Calculations with PET-MAD-S 1.6 in UPET 0.3.1 are made one candidate at a time to find which of 11 films that contain tungsten has a surface energy of 2.582 J/m², within 0.070 J/m². The table lists the mean nearest-neighbour distance of the candidates, as obtained in earlier calculations.

```
candidate       crystal structure    film  mean nearest-neighbour distance (Å)
W3Mo2(010)                   Fmmm   6.7 Å                                 2.68
TaW(100)                     Cmmm  12.8 Å                                 2.72
Nb2WMo(010)                  Cmmm   9.1 Å                                 2.72
TaWN2(11-20)                P-6m2   7.2 Å                                 2.11
VW2Si4Ge2(010)               Fmmm  15.9 Å                                 2.56
ZnWO4(001)                   P2/c   9.9 Å                                 1.82
CuPt2W(110)                P4/mmm   5.9 Å                                 2.66
W3MoSi8(010)                 Immm  11.8 Å                                 2.55
Nb2W2Mo(100)                 C2/m  19.4 Å                                 2.67
TaNbWC3(010)                 Imm2   4.4 Å                                 2.17
WP2(110)                     C2/m   8.7 Å                                 2.36
```

The choice of candidates follows a trend seen in earlier results for films that contain tungsten, where a larger mean nearest-neighbour distance mostly goes with a higher surface energy. Candidate 1 is W3MoSi8(010), and the result is 2.154 J/m². Too low. Moving to a larger mean nearest-neighbour distance, the next candidate is TaW(100) (2.72 Å), with a result of 3.505 J/m². A linear estimate based on the last two results points to a mean nearest-neighbour distance of about 2.60 Å, and VW2Si4Ge2(010), the nearest remaining candidate at 2.56 Å, yields 1.825 J/m². The linear estimate from the last two results is a mean nearest-neighbour distance of about 2.63 Å. CuPt2W(110), with 2.66 Å, is the nearest remaining candidate. Its result is 2.617 J/m². The search ends here, since this crystal meets the target within the tolerance.